**Finding the biaxial strain in the (100) plane that gives Sr2RuSnO6 (I4/m) the strain normal to the plane I want**

The question is at which biaxial strain in the (100) plane the strain normal to the plane of Sr2RuSnO6 (I4/m) reaches 0.484 %, within 0.090 %, and PBE calculations in VASP are used to find it. Keep in mind that the available settings are limited to -1, -0.5, +0.5 and +1 %.

Starting at -1 %, the calculation yields 0.937 %.

Because a crystal that is stretched in a plane usually gets thinner across it, a result that is too high points toward +0.5 %. Running that setting gives -0.455 %.

A straight line through the last two runs reaches the target at about -0.51 %. The nearest available setting is -0.5 %, which gives 0.465 %.

That meets the target within the tolerance, so we can stop here.